# Solving for strain along [110] under uniaxial stress at a prescribed uniaxial stress of AlInP2 (P-4m2)

The strain along [110] under uniaxial stress is sought at which the uniaxial stress of AlInP2 (P-4m2) comes to -0.3 GPa, within 0.1 GPa. The uniaxial stress is calculated with PBE in GPAW. Runs can be made only at -1, -0.5, +0.5 and +1 %.

At +0.5 %, the first run gives 0.4 GPa. The value so far is too high. Since more stretching needs more tensile stress, the next setting is -0.5 %, on the side this indicates. It gives -0.3 GPa. The target is -0.3 GPa, and this result is within the tolerance. Total: two runs.